## Finding the biaxial strain in the (001) plane that gives PtP2 (Pa-3) a chosen volume per atom

This part searches for a value of the biaxial strain in the (001) plane that brings the volume per atom of PtP2 (Pa-3) to 15.242 Å³. Results within 0.060 Å³ count as a match. The method is r2SCAN, and the program is VASP. The calculations can only be done at -1.5, 0, +1.5 and +3 %.

The first calculation is at +3 %. The result is 16.422 Å³. So far the result is too high. Since stretching a crystal usually gives it more volume, the next setting should be 0 %. The run with 0 % gives 15.612 Å³. A straight line through the last two runs reaches the target at about -1.4 %. The nearest available setting is -1.5 %. It gives 15.225 Å³. This is within the tolerance. The search is complete.